## Screening crystals that contain antimony by elastic constant C12

This search goes through 13 crystals that contain antimony to find one with an elastic constant C12 of 11 GPa within 2 GPa. Candidates are calculated one by one using PET-MAD-S 1.6 in UPET 0.3.1.

We start from the mean nearest-neighbour distance of each candidate, which earlier calculations provide. The table shows the values.

| candidate | mean nearest-neighbour distance (Å) |
|---|---|
| Tl3SbS4 (I-43m) | 2.67 |
| Al2InSbP2 (P3m1) | 2.43 |
| In2AuSb3 (P-3m1) | 2.90 |
| In4Sb2AsP (R3m) | 2.66 |
| LaSb (rock salt) | 3.27 |
| GaBSbN (P3m1) | 1.85 |
| Ga6InSb7 (R3m) | 2.67 |
| NaSrSb (P-62m) | 3.25 |
| ScGaSb2 (R-3m) | 2.90 |
| Li2SbPO6 (R-3) | 1.78 |
| Li5Sb (R32) | 2.82 |
| InBSbN (R3m) | 1.88 |
| Al3B2Sb3As2 (R3m) | 2.37 |

Within crystals that contain antimony, earlier results link the two properties. Crystals with a larger mean nearest-neighbour distance mostly have a lower elastic constant C12, and we pick the next candidate with this in mind. For Li5Sb, the first crystal we try, the result is 25 GPa. That is too high, so we move to a crystal with a larger mean nearest-neighbour distance: NaSrSb, at 3.25 Å. It gives 15 GPa. We are above the target. The next crystal, LaSb, has a larger mean nearest-neighbour distance (3.27 Å) and gives 12 GPa. This is the one we were looking for, found after three runs.